## Locating the biaxial strain in the (001) plane at which Ga2AsP (P-4m2) reaches the wanted longitudinal speed of sound

At which biaxial strain in the (001) plane does the longitudinal speed of sound of Ga2AsP (P-4m2) come to 5.318 km/s, within 0.010 km/s? We answer this with PBEsol runs in Quantum ESPRESSO. The only settings we can calculate are 0, +0.75, +1.5 and +2.25 %.

The run at +1.5 % gives 5.348 km/s. Too high so far, and the direction is unclear from a single run. We add a run at +2.25 %: 5.298 km/s. The available settings offer no match. +1.5 % and +2.25 % are neighbours whose results enclose 5.318 km/s, and both miss it by more than the tolerance. The nearest is +2.25 %, which gives 5.298 km/s, and a straight line between the results crosses the target near +1.95 %.